# Target distance to the site's neighbours of ZrHfN2 (P-6m2) and the corresponding share of N replaced by Se

We require the share of N replaced by Se that brings the distance to the site's neighbours of ZrHfN2 (P-6m2) to 2.697 Å (tolerance 0.050 Å). Runs were made with MACE 0.3.16 at the MACE-MPA-0 level. Calculations can only be run at the following settings: 0, 5.56, 12.5 and 25 %.

The first run, at 5.56 %, gives 2.494 Å. This is too low, and a single run does not show which way to go, so a second run was made at 0 %. It gives 2.288 Å. A straight line through the last two runs suggests 11.0 %. The nearest setting that can be used is 12.5 %, giving 2.534 Å. On a linear estimate the target lies at roughly 20.8 %, so the next run was at 25 %. It gives 2.786 Å. The search ends without a match. Settings 12.5 % and 25 % are adjacent and bracket the target of 2.697 Å, yet both fall outside tolerance. 25 % comes closest with 2.786 Å, and linear interpolation places the target at roughly 20.6 %.